Locating a crystal with a given Debye temperature among crystals that contain gallium

In this exercise, the Debye temperature of 12 crystals that contain gallium is calculated one candidate at a time, using PET-OMat-S in UPET, until one comes within 10.00 K of 334.39 K. Each candidate is listed below together with its mean atomic mass, which is known in advance.

```
candidate        structure  mean atomic mass (u)
AlGa4P4N               R3m                 44.38
Ga2InN3               Imm2                 49.38
Ga3AlAs4             Pm-3m                 66.98
AlGaInN3                Cm                 42.26
GaFe6Si               R-3m                 54.11
NbGaRhRu              P4mm                 91.65
Sc3Al3GaIn4BN12         P3                 38.49
AlGaIn3Sb5             R3m                105.00
AlGa2As3                R3                 65.20
Ga3Sn                   Cm                 81.97
GaIn2AsN2             P3m1                 67.05
AlGa2PN2             I-4m2                 37.57
```

Earlier results for crystals that contain gallium show that those with a higher mean atomic mass mostly have a lower Debye temperature, and we use this to guide the choice.

We start with Ga3Sn. Its Debye temperature is calculated to be 206.55 K.

Too low. A lower mean atomic mass should help, so AlGa2As3 is next, with a mean atomic mass of 65.20 u. It gives 335.03 K.

As this falls within the tolerance, the search ends with this crystal, after two runs in total.